## Search over share of Sb replaced by As for the wanted formation energy of AlGaIn2Sb4 (Cm)

The question for AlGaIn2Sb4 (Cm) is at which share of Sb replaced by As its formation energy reaches -0.269 eV/atom, within 0.009 eV/atom. We are answering it with PBEsol calculations in SIESTA 5.4.2. Only 0, 25, 50, 75 and 100 % are open to us as settings for the runs.

The first run, at 0 %, gives -0.080 eV/atom. A value that is too high from the very end of the range narrows things down to one side. Our next run therefore used 25 %, and it returned -0.123 eV/atom. Since the last step was in the right direction but too short, we pushed on to 50 %, which gives -0.156 eV/atom. Right direction, not far enough yet. Going on to 75 %, we get -0.190 eV/atom. The last step helped but did not reach the target, so we continued to 100 %. The result is -0.267 eV/atom. We are now within the tolerance of the target, so no further runs are needed. In total the search took five runs.

All runs from this round are collected below, oldest first.

| share replaced (%) | formation energy (eV/atom) |
|---|---|
| 0 | -0.080 |
| 25 | -0.123 |
| 50 | -0.156 |
| 75 | -0.190 |
| 100 | -0.267 |